**Selection of a crystal from crystals that contain bismuth by its Fermi velocity**

For 11 crystals that contain bismuth, the aim is to find one with a Fermi velocity of 5.04 ×10⁵ m/s (tolerance 0.40 ×10⁵ m/s). The Fermi velocity was obtained one candidate at a time, using PBEsol in GPAW. Structural relaxation was done separately with PBE, and the relaxed structures were used as input.

The following table lists the mean atomic mass of the candidates, which is known beforehand.

```
candidate         mean atomic mass (u)
InBi (P4/nmm)                      162
SnBi (CsCl type)                   164
Ga2BiP (R3m)                        95
LiInBiCl (P-6m2)                    92
MnBi (NiAs type)                   132
SnBi (I-4m2)                       164
AuBi2 (fluorite)                   205
NbBiTe2 (P-3m1)                    139
BiTe (rock salt)                   168
NbMnBi2 (P-3m1)                    141
InNi2Bi (Immm)                     110
```

Among crystals that contain bismuth, mean atomic mass and Fermi velocity mostly rise together according to earlier results. This trend was used to pick the next candidate. BiTe was calculated first and gives 11.62 ×10⁵ m/s. Too high a value is obtained, so the search moves to a lower mean atomic mass. InNi2Bi, at 110 u, gives 5.23 ×10⁵ m/s. This crystal meets the tolerance and is the one that was looked for.